For HgTe (zinc blende), the biaxial strain in the (110) plane that gives a volume per atom of 33.86 Å³, within 0.03 Å³, is sought here with Stillinger-Weber in LAMMPS. Calculations can be carried out only at the following settings: 0, +0.5, +1 and +1.5 %.

The search starts at 0 %, which gives 33.70 Å³. It is known that stretching a crystal usually gives it more volume. With the current value too low, the search moves to +1 %, and the run returns 34.04 Å³.

Next, a linear estimate through the last two runs gives about +0.47 %, so the run is made at +0.5 %, the nearest available. It gives 33.87 Å³. This is within the tolerance of the target, and the search ends.